We wanted to find the biaxial strain in the (110) plane at which the volume per atom of In2AsP (P-4m2) came to 28.78 Å³, within 0.04 Å³, and answered this with PBE calculations in CP2K 2026.2. Calculations were limited to the settings -1, 0, +1 and +2 %.

The first run, at 0 %, gave 28.25 Å³. At this stage the value was too low. It is known that stretching a crystal usually gives it more volume. The search therefore continued with +1 %, and the result was 28.51 Å³. From the last two runs, a linear estimate put the target at about +2.0 %. The nearest setting we could use was +2 %. It gave 28.76 Å³. The result was close enough to 28.78 Å³, within the tolerance, and the search stopped here.